Finding the thickness of a film with (100) faces at which SnO2 (rutile) reaches a target mean nearest-neighbour distance

Using MACE with MACE-MPA-0, runs at several settings were made to find the thickness of a film with (100) faces at which the mean nearest-neighbour distance of SnO2 (rutile) is 2.050 Å, within 0.001 Å. Only the settings 4.8, 7.2, 9.5 and 11.9 Å were available for the runs.

I started with a run at 4.8 Å, which gives 2.039 Å.

A value below the target was obtained in the first run, which used a setting at one end of the range. The search is therefore continued on the one remaining side, with 7.2 Å. The result is 2.050 Å.

This is close enough to the target of 2.050 Å, so the search ended after two runs.